For LiBr (rock salt), a maximum zone-centre phonon frequency without LO shift of 352.84 cm⁻¹ is wanted, within 9.00 cm⁻¹. The pressure that gives it is found from PBEsol calculations in Quantum ESPRESSO 7.5. No settings other than 0, 5, 10 and 15 GPa can be used for the runs.

The first run is made at 10 GPa. It gives 309.66 cm⁻¹.

The value is too low. Which way to go cannot be told from one run. A second run at 15 GPa gives 350.93 cm⁻¹. This is within the tolerance, and the search ends.